## Target band gap search across crystals that contain gallium

Which of 8 crystals that contain gallium reaches a band gap of 1.18 eV, within 0.09 eV? We compute candidates one by one using PBE in GPAW. We take structures that were relaxed beforehand with PBEsol, not with the method of these calculations. The table below gives the mean atomic mass, known in advance, for each candidate.

| candidate | mean atomic mass (u) |
|---|---|
| ScGaN2 (Pmc2_1) | 35.67 |
| Ga2PN (P-4m2) | 46.11 |
| Al2Ga2Sb3P (Amm2) | 73.71 |
| AlGa6InO12 (P1) | 37.61 |
| GaIn5As3P3 (Cm) | 80.13 |
| AlGaAsP (P-4m2) | 50.65 |
| Ga2AsP (R3m) | 61.34 |
| ScGaN2 (Pna2_1) | 35.67 |

The choice follows a trend from earlier results: in crystals that contain gallium, the mean atomic mass and band gap mostly move in opposite directions, so a higher mean atomic mass points to a smaller band gap.

We start with Al2Ga2Sb3P and get 0.21 eV.

That is too low, so we move to a crystal with a lower mean atomic mass: Ga2AsP, at 61.34 u. It gives 1.07 eV.

Below target, so a lower mean atomic mass is next: AlGaAsP (50.65 u) gives 1.20 eV.

This crystal is the one the search looks for, so it stops here.